### Selecting a crystal from crystals that contain oxygen by its mean nearest-neighbour distance

The task is to find, among 11 crystals that contain oxygen, a crystal with a mean nearest-neighbour distance of 2.1826 Å to within 0.0200 Å. Each candidate is calculated in turn with PBE in VASP.

The mean atomic mass is already known for every candidate and is listed in the table below.

| candidate | structure | mean atomic mass (u) |
|---|---|---|
| MgHfAl2O6 | Imm2 | 35 |
| NaTi2BiO6 | P4mm | 42 |
| Sr2AlBiO6 | Fm-3m | 51 |
| LiGaIr4O8 | F-43m | 70 |
| TaSbO5 | Cmcm | 55 |
| Li2ZrWO6 | R3 | 38 |
| Ca2CrWO8 | I-4m2 | 37 |
| BiSbTe2O2 | Cmmm | 103 |
| NaBiO2 | P4mm | 66 |
| Pr2O3 | P-3m1 | 66 |
| Ba2PbO4 | I4/mmm | 78 |

The choice of candidates was guided by earlier results for crystals that contain oxygen, in which a higher mean atomic mass mostly came with a larger mean nearest-neighbour distance.

Starting with TaSbO5, the calculated mean nearest-neighbour distance is 1.9082 Å. To raise the result, we choose a crystal with a higher mean atomic mass, Ba2PbO4 at 78 u, which gives 2.3054 Å. A straight line through the last two results puts the target at a mean atomic mass of about 71 u. Of the remaining candidates, LiGaIr4O8 comes closest (70 u), and it gives 2.0380 Å. Taken together, the results so far and the rule that guided the search place the wanted crystal at a mean atomic mass between 70 u and 78 u, yet none of the candidates still untried falls in that interval. The closest result came from Ba2PbO4, at 2.3054 Å, and the search ends here after three runs.